Among 11 crystals of four elements, a crystal with a formation energy of -0.8599 eV/atom ± 0.0900 eV/atom is sought. Candidates are calculated one by one with PBEsol in VASP 6.6.1.

For each candidate, the mean nearest-neighbour distance from earlier calculations is as follows.

```
candidate	structure	mean nearest-neighbour distance (Å)
Mg2Zn2Te3Se	Pm	2.604
NaLi2Y3S6	C2/m	2.703
SrTi2PbO6	Pmm2	2.028
LiZr2BiSe6	Pmm2	2.585
La2FeCoO6	C2/c	2.014
Ta2Nb2CrN5	P-6m2	2.170
ZrHf2W3N6	P-6	2.058
La2YTiO6	P3m1	2.229
Mg2CdCu3Sb4	P-42m	2.671
NaLaSn2O6	P4/mmm	2.175
LiBiTeSe	Pmn2_1	2.710
```

Earlier results for crystals of four elements show that those with a larger mean nearest-neighbour distance mostly have a higher formation energy. This guides the choice of candidates. Starting with SrTi2PbO6 gives -2.8481 eV/atom. Below target, so the next choice is LiZr2BiSe6, with a larger mean nearest-neighbour distance of 2.585 Å. It yields -0.8339 eV/atom. This crystal satisfies the tolerance for the target value -0.8599 eV/atom, which ends the search after two runs.